The question here is the biaxial strain in the (110) plane at which Si (diamond) attains a minimum optical phonon frequency of 501 cm⁻¹, within 1 cm⁻¹, and it is answered by calculations with SCC-DFTB in DFTB+ 25.1. Runs could be performed at -1.5, -0.75, +0.75 and +1.5 % and at no other settings.

A first calculation at +1.5 % gives 497 cm⁻¹. With the first run placed at the extreme end of the range and its result too low, the search could only move in one direction. -0.75 % was therefore tried next, giving 508 cm⁻¹.

On a straight line through the two latest results, the target falls at about +0.68 %, and the run at +0.75 %, the nearest available setting, gives 501 cm⁻¹. That result is within the tolerance, and no further runs were needed.

In the table that follows, the runs discussed above are given in chronological order.

```
strain (%)  min. optical phonon at Γ (cm⁻¹)
1.5                                     497
-0.75                                   508
0.75                                    501
```